At what biaxial strain in the (0001) plane does the minimum direct gap of SrZnCdAs2 (P3m1) come to 0.45 eV, within 0.01 eV? This is answered by calculations with r2SCAN+D4, carried out in the unnamed code. The settings covered by the runs are 0, +1, +2 and +3 %. No other settings can be checked with this data.

The first setting tried is 0 %, and the result is 0.54 eV. The first run used a setting at one end of the available range, and its value came out too high. Only settings on one side of it remain, so the next run uses +1 %. It gives 0.45 eV. Since this falls within the tolerance, the search is complete.